Which share of Si replaced by Ge gives ZrSi2 (Cmcm) a lattice parameter a of 3.705 Å within 0.002 Å? Calculations with r2SCAN in the unnamed code answer this. Only 0, 5, 12.5 and 25 % can be used as settings for the runs.

A first calculation at 25 % returns 3.720 Å.
Too high a value from the first run, made at the outermost setting, leaves one side to search. Running 12.5 % next yields 3.705 Å.
That matches the target of 3.705 Å within the tolerance, and the search stops here.